At which pressure does Al3Ga5As8 (Cm) reach a density of 4.80 g/cm³, within 0.02 g/cm³? We answer that by running r2SCAN calculations in VASP 6.6.1. We can only run it at 0, 2, 4 and 8 GPa, so those are the settings to pick from.

We start at 0 GPa and get 4.68 g/cm³.

The value so far is too low, and we know that pressure raises the density. That points us to 2 GPa, which gives 4.80 g/cm³.

So we're within the tolerance, and that ends the search.